Among 11 films that contain arsenic, the search looks for an ionisation energy of 5.51 eV, within 0.04 eV. Each candidate is calculated in turn with LDA in CP2K. Structural relaxation used a different method, PBE. The band gap of each candidate, known from earlier calculations:

```
candidate            crystal structure    film  band gap (eV)
AlIn2AsP2(11-20)                  P3m1   6.2 Å          0.634
Ga5As2P3(11-20)                    R3m   4.0 Å          1.702
Bi4AsTe4I(010)                    C2/m   8.7 Å          0.303
Ga6As5P(010)                        Cm  18.2 Å          0.657
Al5AsP4(11-20)                     R3m   3.9 Å          2.188
GaAlAs2(100)                        C2  20.3 Å          0.958
In5AsP4(100)                     I-4m2   6.4 Å          0.549
YZnAsO(100)                     P4/nmm   5.9 Å          0.269
Al3Ga3Bi2SbAs3(010)                 Cm  12.8 Å          0.550
CuAsS(010)                        Pnma   5.7 Å          0.875
AlGa5As6(010)                       Cm  18.3 Å          0.668
```

Earlier results show a pattern for films that contain arsenic. Those with a larger band gap mostly also have a higher ionisation energy, which guides the next pick.

For Al3Ga3Bi2SbAs3(010), the first candidate, the result is 4.66 eV. Too low, so next is Ga5As2P3(11-20), with its larger band gap (1.702 eV). It comes out at 5.57 eV. Too high, so next is GaAlAs2(100), with its smaller band gap (0.958 eV). It comes out at 5.16 eV. No match found. The expected band gap runs from 0.958 eV to 1.702 eV, based on the results so far and the search rule. No untried candidate lies in this interval. The nearest result was that of Ga5As2P3(11-20), at 5.57 eV.